Task: find which of 8 films that contain iron has a maximum atomic spin moment of 3.408 μB, within 0.010 μB. The maximum atomic spin moment is calculated for one candidate at a time with HSE06 in the unnamed code. All calculations use structures relaxed earlier with r2SCAN.

The following densities of states near the Fermi level come from earlier calculations on the candidates.

| candidate | crystal structure | film | DOS within 0.2 eV of the Fermi level (states/eV per atom) |
|---|---|---|---|
| Fe2Co3Ge(10-10) | P-3m1 | 10.3 Å | 0.2 |
| FeCo4Ni4(001) | I4/mmm | 5.2 Å | 0.2 |
| FeSn(10-11) | P6/mmm | 5.2 Å | 0.3 |
| Sr2FeCuSO3(100) | P4/nmm | 3.8 Å | 0.2 |
| Al3Fe4(101) | I4/mmm | 8.7 Å | 0.3 |
| Fe3Pt(311) | Cu3Au type | 6.6 Å | 0.3 |
| GaFe3(311) | Cu3Au type | 5.4 Å | 0.3 |
| Al5Fe3(110) | P4/mmm | 4.1 Å | 0.3 |

In earlier results on films that contain iron, densities of states near the Fermi level and maximum atomic spin moments mostly move in opposite directions, a higher density of states near the Fermi level going with a smaller maximum atomic spin moment. The search relies on this.

Starting with Al3Fe4(101), the result is 3.135 μB.

Next, with a lower density of states near the Fermi level: Fe2Co3Ge(10-10) (0.2 states/eV per atom), giving 3.417 μB.

This is the crystal being looked for. The search ends after two runs.